**Finding the share of Pd replaced by Pt that gives ScPdSb (half-Heusler) a chosen Debye temperature**

For ScPdSb (half-Heusler), the Debye temperature is to reach 315 K, within 1 K. The share of Pd replaced by Pt needed for this is found with r2SCAN calculations in the unnamed code. The available runs are limited to 0, 25, 50, 75 and 100 %.

Starting at 0 %, the value is 320 K. Too high a result at the end of the range leaves only one direction open. The first run gave such a result. The next run therefore uses 25 %. It yields 315 K. This lies close enough to the target of 315 K. The search stops after two runs.